Adjusting the biaxial strain in the (100) plane to reach a required in-plane stress of MgGeP2 (I-42d)

The aim is to find the biaxial strain in the (100) plane that brings the in-plane stress of MgGeP2 (I-42d) to -2.305 GPa, with a tolerance of 0.200 GPa. Runs were done with r2SCAN+D3(BJ)-ATM in the unnamed code. Apart from -2, -1, +1 and +2 %, no settings are accessible to the runs.

The initial run was done at +1 % and yields 1.023 GPa.

The value so far is too high. Since more stretching needs more tensile stress, the next run uses -1 %, which gives -1.086 GPa.

A straight line through the last two runs reaches the target at about -2.2 %. The nearest available setting is -2 %, which gives -2.239 GPa.

This falls within the tolerance, so the search is complete after three runs.